### Search over biaxial strain in the (0001) plane for a chosen mean nearest-neighbour distance of AlInSbAs (R3m)

Target: a mean nearest-neighbour distance of 2.5448 Å for AlInSbAs (R3m), within 0.0010 Å. Calculations with PET-OMAD-S in UPET 0.3.1 search over biaxial strain in the (0001) plane. Runs can be made at -3.6, -2.4, -1.2 and 0 % and at no other settings.

Starting at 0 % gives 2.5553 Å. It is known that stretching a crystal usually moves its atoms apart. With the current value too high, the next setting is -1.2 %, giving 2.5450 Å. This is within tolerance of the target, 2.5448 Å, and the search ends after two runs.